The question was which of 9 crystals with the half-Heusler structure has a bulk modulus of 64.5 GPa, to within 6.0 GPa. I calculated the bulk modulus for one candidate at a time with SevenNet-l3i5 in SevenNet.

Earlier calculations already give us the volume per atom for every candidate, listed here:

| candidate | volume per atom (Å³) |
|---|---|
| VCoSi | 13.5 |
| ZnAlAu | 18.9 |
| AlCoNi | 13.4 |
| ErZnPb | 24.4 |
| ThPtSn | 26.5 |
| CoPtSi | 14.0 |
| PtIrSi | 15.4 |
| NaLiSe | 22.8 |
| VNiAs | 15.0 |

For crystals with the half-Heusler structure, previous results suggest that where the volume per atom is larger, the bulk modulus is mostly lower. I let that guide the search. For VCoSi, the first candidate, the bulk modulus came out as 221.9 GPa. That is too high, so the next candidate had a larger volume per atom: ErZnPb, at 24.4 Å³. It gave 65.2 GPa. This crystal fits the target, so no further candidates needed checking.